Here the question is at which biaxial strain in the (001) plane the minimum direct gap of PbTiO3 (P4mm) comes to 2.04 eV (within 0.02 eV). Calculations with PBEsol in GPAW provide the answer. Runs are available at 0, +0.75, +1.5 and +2.25 % and at no other settings.

Beginning at 0 %, we find 2.21 eV. Because the first run was already at a limit of the range and came out too high, the remaining choices all fall on one side. +0.75 % was next in line and produced 2.03 eV. The result falls within the tolerance, so this setting is the one we keep.